## Crystals of space group Cm: crystal with a given effective hole mass

Task: among 9 crystals of space group Cm, find one with an effective hole mass of 0.37 mₑ (tolerance 0.04 mₑ). Method: rSCAN, in VASP 6.6.1, one candidate per run. Structures: relaxed with PBE before these calculations.

The table lists the band gap of each candidate as obtained in earlier calculations.

| candidate | band gap (eV) |
|---|---|
| ZnCdSeS | 1.45 |
| Si3Ge5Sn2 | 0.30 |
| AlGa4As4P | 1.16 |
| Al3GaB2As6 | 0.58 |
| Cd4HgTe3S2 | 0.46 |
| GaAlSb2 | 0.81 |
| Al6Sb3AsP2 | 0.74 |
| Hf2Pt2SeS7 | 0.76 |
| AlGa3O6 | 3.04 |

For crystals of space group Cm, earlier results indicate that band gap and effective hole mass mostly rise together: a larger band gap usually means a larger effective hole mass. The next candidate is picked on this basis.

First, GaAlSb2. Result: 0.12 mₑ. The result falls short of the target. Next: AlGa4As4P, whose band gap is larger (1.16 eV). Result: 0.15 mₑ. Since the last result is too low, the next candidate has a larger band gap: ZnCdSeS, at 1.45 eV, giving 0.37 mₑ. The result matches the target 0.37 mₑ, so this is the crystal looked for. The search stops after three runs.